The aim is to find the pressure at which the density of Zn8SeS7 (P3m1) equals 4.424 g/cm³ to within 0.040 g/cm³. Calculations were performed with MACE-MPA-0 in MACE. The computed settings are restricted to 0, 5, 10, 15 and 20 GPa.

A first run was made at 0 GPa. It gives 4.154 g/cm³.

Because pressure raises the density and the present value is too low, setting 5 GPa was taken next. It gave 4.422 g/cm³. The deviation from the target of 4.424 g/cm³ is within the tolerance, and the search ends after two runs.